So for TiMnO3 (R3c), we're looking for the pressure where the band gap comes out at 0.78 eV, within 0.01 eV. The runs are PBEsol, done in VASP. We can't pick any setting we like. We can run at 0, 2, 4 and 8 GPa, and only there.

At 0 GPa, the result is 0.83 eV. That's our starting point. The first run used the extreme setting. Its value came out too high. That leaves one direction. We try 2 GPa and get 0.78 eV. That is inside the tolerance. We end the search after two runs.